The task is to find the pressure giving HfTiSe4 (P-4m2) a volume per atom of 21.32 Å³, to within 0.07 Å³. Runs are done with PBE in CP2K. Only the settings 0, 2, 4 and 6 GPa are available for runs.

We start at 4 GPa and obtain 21.79 Å³.

So far the result is too high, and pressure lowers the volume per atom. The search therefore moves to 6 GPa, giving 21.36 Å³. That lies within tolerance of the target of 21.32 Å³. The search ends after two runs.